### Finding a desired volume per atom among crystals that contain palladium

Target: a volume per atom of 16.636 Å³, within 0.300 Å³. Candidates: 8 crystals that contain palladium. Method: r2SCAN in the unnamed code, one candidate per run. The mean atomic mass is known for every candidate. It is listed below.

| candidate | structure | mean atomic mass (u) |
|---|---|---|
| CsNaPdI2Br4 | I-4m2 | 92.9 |
| PdGe | NiAs type | 89.5 |
| Ti3Pd2 | I4/mmm | 71.3 |
| Co2PdRuSi8 | Pmmm | 45.8 |
| In4CuPd | P4/mmm | 104.9 |
| GaNiPdAs | Pmn2_1 | 77.4 |
| Ta8Pd | I4/mmm | 172.7 |
| Pd2Si | antifluorite | 80.3 |

The choice follows a trend from earlier results for crystals that contain palladium: where the mean atomic mass is higher, the volume per atom is mostly larger. For Co2PdRuSi8, the first candidate, the volume per atom is 13.794 Å³. Since this is too low, a crystal with a higher mean atomic mass is taken next: Ti3Pd2, with a mean atomic mass of 71.3 u, which gives 16.051 Å³. The last two results suggest, by a linear estimate, a mean atomic mass of about 77.9 u. GaNiPdAs is closest among those left, at 77.4 u. It yields 14.904 Å³. GaNiPdAs breaks the rule of thumb. Its result lies further from the target. Other factors besides mean atomic mass matter. The search continues. Since the value is too low, we try PdGe. Its mean atomic mass of 89.5 u is higher. The result is 16.841 Å³. This crystal is the one sought, and the search stops.